The aim is to find the biaxial strain in the (001) plane at which YSc2InN4 (I-4m2) has a mean nearest-neighbour distance of 2.2633 Å, within 0.0005 Å. The mean nearest-neighbour distance is calculated with PBE in ABINIT 10.8.3. The settings at which a run can be performed are -1, 0, +1 and +2 %, and no intermediate values are available.

The first run, at 0 %, gives 2.2597 Å.
Since the value is too low and its dependence on the setting is not yet known, a second run is made at +2 %. It gives 2.2535 Å.
Fitting a straight line to the last two results puts the target near −1.2 %. The run is made at −1 %, the nearest available setting, and gives 2.2630 Å.
With this result inside the tolerance of the target, the search is complete.